## Adjusting pressure to reach a target lattice parameter c for In2Cu2TeS3 (C2)

PBEsol calculations in GPAW are used to find the pressure at which In2Cu2TeS3 (C2) has a lattice parameter c of 5.6239 Å, to within 0.0060 Å. The available settings are 0, 1, 2, 3 and 4 GPa, and no runs can be made at other values.

First run at 4 GPa: 5.5313 Å. The last result is too low, and pressure usually shortens the lattice parameters. The next run therefore uses 3 GPa and gives 5.5556 Å. Drawing a straight line through the last two results gives about 0.2 GPa. 0 GPa is the nearest setting and yields 5.6372 Å. Between 0 GPa and 3 GPa the result crosses the target. Trying 2 GPa: 5.5814 Å. The target sits between 0 GPa and 2 GPa, so 1 GPa is next. Result: 5.6084 Å. The target of 5.6239 Å falls between the results of two adjacent settings, 0 GPa and 1 GPa. Both miss the tolerance, so the search stops without a match. The best available is 0 GPa at 5.6372 Å. A linear estimate places the target at about 0.5 GPa.